The question addressed was at what pressure the lattice parameter b of Bi2TeO6 (Cmce) would be 16.27 Å, with a tolerance of 0.04 Å. It was answered by a series of PET-OMat-S calculations in UPET. The calculations were restricted to 0, 3, 6 and 9 GPa, and no other settings were available.

The initial setting was 0 GPa, for which 16.87 Å was obtained. The current value was too high, and because pressure usually shortens the lattice parameters, the search turned to the side this implied. At 3 GPa the result was 16.63 Å. Although the previous step moved towards the target, it fell short, and a run at 6 GPa followed. The result was 16.40 Å. The last two results, joined by a straight line, pointed to roughly 7.7 GPa. Since 9 GPa was the nearest available setting, the run was made there, giving 16.20 Å. No available setting met the tolerance. The target, 16.27 Å, fell between the results at 6 GPa and 9 GPa, and of these 9 GPa came nearest, giving 16.20 Å. Linear interpolation between them suggested a setting of about 7.9 GPa.